**Target minimum direct gap: candidates among crystals that contain fluorine**

Among 9 crystals that contain fluorine, we look for a minimum direct gap of 2.37 eV within 0.08 eV, calculating one candidate after another with PBEsol in VASP. The crystal structures had been relaxed with PBE before these calculations.

The mean atomic masses of the candidates, known in advance, are:

```
candidate  structure  mean atomic mass (u)
Pb2ClOF         Cmme                 96.97
Tl3IrF6        Fm-3m                 91.93
BaTiF6           R-3                 37.40
BaSnO2F2         R3m                 54.34
BaZrO2F2         R3m                 49.76
CdF2        fluorite                 50.14
KNaBr2F8        I422                 31.16
BaPtF6           R-3                 55.80
Na3HF2          C2/m                 18.00
```

Among crystals that contain fluorine, a higher mean atomic mass has mostly gone with a smaller minimum direct gap in earlier results, and the search uses this as a guide.

We begin with CdF2, which gives 3.27 eV.

This is too high, so the next candidate has a higher mean atomic mass: BaPtF6, with 55.80 u. It gives 2.57 eV.

Since the value is above the target, we turn to Tl3IrF6, with a higher mean atomic mass of 91.93 u. It returns 1.16 eV.

The search ends without a match. From the results so far and the rule that guided the search, the wanted crystal should have a mean atomic mass between 55.80 u and 91.93 u, but none of the untried candidates lies in that range. The closest result was that of BaPtF6, at 2.57 eV.